### Searching crystals that contain germanium for a crystal with the wanted effective electron mass

The question is which of 8 crystals that contain germanium has an effective electron mass of 0.466 mₑ, within 0.020 mₑ. I calculate the effective electron mass with optB88-vdW in CP2K 2026.2, one candidate at a time. Before these calculations, r2SCAN serves to relax the crystal structures. The minimum direct gap of each candidate is known from earlier calculations and appears in the table below.

<table>
<tr><th>candidate</th><th>minimum direct gap (eV)</th></tr>
<tr><td>Si7Ge3 (I-4m2)</td><td>0.619</td></tr>
<tr><td>HfGeO4 (I4_1/a)</td><td>4.546</td></tr>
<tr><td>Ge2SiN4 (Cc)</td><td>2.835</td></tr>
<tr><td>GeSnO4 (P-42_1m)</td><td>1.180</td></tr>
<tr><td>ScGaSiGeO7 (P1)</td><td>3.999</td></tr>
<tr><td>Si4GeSnN8 (Pm)</td><td>3.142</td></tr>
<tr><td>Sc2GeS4 (I-4m2)</td><td>1.004</td></tr>
<tr><td>GeC3O8 (C2)</td><td>4.451</td></tr>
</table>

I let earlier results for crystals that contain germanium guide the choice. In those, the effective electron mass is mostly larger where the minimum direct gap is larger. First comes Si7Ge3. Its effective electron mass is 0.273 mₑ. The value is too low. Next is Sc2GeS4, with a larger minimum direct gap of 1.004 eV, and it gives 0.481 mₑ. That is within the tolerance, so this is the crystal the search was for.